Which of 9 crystals that contain strontium has a maximum zone-centre phonon frequency without LO shift of 190.1 cm⁻¹, within 20.0 cm⁻¹? Calculations with PBEsol in the unnamed plane-wave code answer this, one candidate at a time. The volume per atom of each candidate is already known from earlier calculations and is listed in the following table.

```
candidate   structure  volume per atom (Å³)
KSrHf2O6       P4/mmm                  14.0
Ba2SrTi3O9         Pm                  12.4
Sr2HfSnO6        I4/m                  13.4
SrAgBiSe3      P2_1/m                  26.5
SrO         rock salt                  16.8
BaSrTa2O6      P4/mmm                  13.2
Sr2ScBiO6        C2/c                  13.7
Sr2HfSiO6       Fm-3m                  11.5
BaSrHfTiO6       Pmmm                  13.1
```

Earlier results for crystals that contain strontium show that those with a larger volume per atom mostly have a lower maximum zone-centre phonon frequency without LO shift. This guides the choice among the candidates. A first calculation, for BaSrHfTiO6, gives 789.3 cm⁻¹. This is too high, so a crystal with a larger volume per atom comes next: SrAgBiSe3, whose volume per atom is 26.5 Å³. It gives 161.0 cm⁻¹. Since the result falls short of the target, we turn to a smaller volume per atom and take SrO, with 16.8 Å³, which gives 203.0 cm⁻¹. This is the crystal that was sought, and the search ends here.